The aim is to find, among 10 crystals that contain scandium, one with a volume per atom of 14.3 Å³, within 0.2 Å³. We calculate the volume per atom for one candidate at a time with PBE in VASP 6.6.1.

The table below gives the known mean atomic mass of each candidate.

| candidate | structure | mean atomic mass (u) |
|---|---|---|
| Sc2Fe3NiSi4 | Pma2 | 43 |
| Sc3GaN4 | Pmm2 | 33 |
| Sc2Mn12GaGe11 | P-6m2 | 62 |
| Sc2Sn2Te5 | Cm | 107 |
| ScAl2GaN4 | Pm | 28 |
| CuScO2 | R3m | 35 |
| ScNbO4 | Pc | 34 |
| ScCrB2 | P6_3/mmc | 30 |
| ScGa2Ru | Heusler | 71 |
| YSc2BiO6 | P-6m2 | 48 |

In earlier results for crystals that contain scandium, the ones with a higher mean atomic mass have mostly had a larger volume per atom too. We use this to pick the next candidate. Starting with Sc2Sn2Te5, we get 32.2 Å³. The result is above the target, so the next candidate should have a lower mean atomic mass. CuScO2, with 35 u, comes out at 13.0 Å³. Going by a linear estimate through the last two results, the target needs a mean atomic mass of about 40 u. Next is Sc2Fe3NiSi4, closest at 43 u, which gives 13.2 Å³. Since that is too low, we pick YSc2BiO6, whose mean atomic mass is higher at 48 u. Its result is 14.4 Å³. With 14.4 Å³, YSc2BiO6 reaches the target. It took four runs.